**Finding the strain along [110] under uniaxial stress that gives Rh (fcc) a target volume per atom**

We want to find the strain along [110] under uniaxial stress that brings the volume per atom of Rh (fcc) to 13.43 Å³, give or take 0.01 Å³, using PBEsol in the unnamed code. Runs can be done at -1, 0, +1 and +2 %, but not at any setting in between or beyond.

At 0 %, the first result is 13.50 Å³.

The value we have is too high, and we know that stretching a crystal usually gives it more volume. That points us to -1 %. This run gives 13.43 Å³. This lies within the tolerance, and we stop here after two runs.